# Ionisation energy across films with (110) faces that contain phosphorus and the search for a target value

The task is to pick out, from 13 films with (110) faces that contain phosphorus, a crystal whose ionisation energy is 6.1 eV within 0.1 eV. Each candidate is calculated in turn with PBEsol, using VASP 6.6.1. From earlier calculations, the mean nearest-neighbour distance of each candidate is already known. Here they are:

```
candidate,crystal structure,film,mean nearest-neighbour distance (Å)
LuPO4(110),I4_1/amd,9.6 Å,1.66
In5As2P3(110),–,"10 Å, As at the surface",2.54
AlP(110),zinc blende,3.9 Å,2.29
LuNiP(110),half-Heusler,8.2 Å,2.38
InP(110),zinc blende,18.7 Å,2.53
In5As3P2(110),–,"11 Å, P at the surface",2.58
SrCaPBr(110),–,"9 Å, Ca at the surface",2.92
YInP2(110),–,"8 Å, Y at the surface",2.61
ZnSnP2(110),I-42d,6.0 Å,2.38
Al5As2P3(110),–,"10 Å, As at the surface",2.36
Ga2PN(110),–,"8 Å, N at the surface",2.05
Ga2SbP(110),–,"8 Å, Sb at the surface",2.38
AlInP2(110),I-42d,4.0 Å,2.35
```

What helps here is that, for films with (110) faces that contain phosphorus, earlier results show a larger mean nearest-neighbour distance mostly going with a lower ionisation energy. I picked candidates on that basis.

The first calculation, for AlInP2(110), gave 5.7 eV.

That is too low, so the next candidate has a smaller mean nearest-neighbour distance: AlP(110), with 2.29 Å. It gave 6.0 eV.

That matches the target of 6.1 eV within the tolerance, so this is the crystal I was looking for. It took two runs to find it.